## Formation energy among crystals of space group P2/m

Out of 16 crystals of space group P2/m, we want the one with a formation energy of -0.4828 eV/atom, within 0.1000 eV/atom. Calculations use LDA in Quantum ESPRESSO and treat one candidate at a time. As a guide we use the mean atomic mass, known for all candidates and listed below.

```
candidate,mean atomic mass (u)
CoPtRu2Si8,57
ReMoTe2C2,94
CoPtMo2Si8,56
Mg4CdHgO6,42
YAlIn2N4,50
Al7Co2Ni5,43
Fe3Ni5,58
NbW2MoSi8,65
CoOsSb4,123
CoPtRuMoSi8,56
HfV2WS8,60
Mg4CdNiO6,30
HfNb2WN4,76
CoRhRu2,91
Mg4CdCuO6,31
HfV2RuS8,53
```

For crystals of space group P2/m, earlier results suggest a simple rule: a higher mean atomic mass usually means a higher formation energy. We let this rule steer the search. For CoOsSb4, the first crystal we calculate, the formation energy is -0.1044 eV/atom. That is too high, so the next candidate has a lower mean atomic mass: ReMoTe2C2, with 94 u. It gives 0.8580 eV/atom. Here the trend breaks down: ReMoTe2C2 ends up further from the target. We keep in mind that the mean atomic mass is only a rough guide and continue. Since the value is too high, Fe3Ni5 is chosen next for its lower mean atomic mass of 58 u. It yields -0.0065 eV/atom. From the last two results, a linear estimate gives a mean atomic mass of about 38 u. Among the crystals not yet calculated, Mg4CdHgO6 is closest with 42 u. Its result is -2.2600 eV/atom. The result is below target, so CoPtRu2Si8, with a higher mean atomic mass of 57 u, is next. It gives -0.4461 eV/atom. That makes it the crystal we set out to find.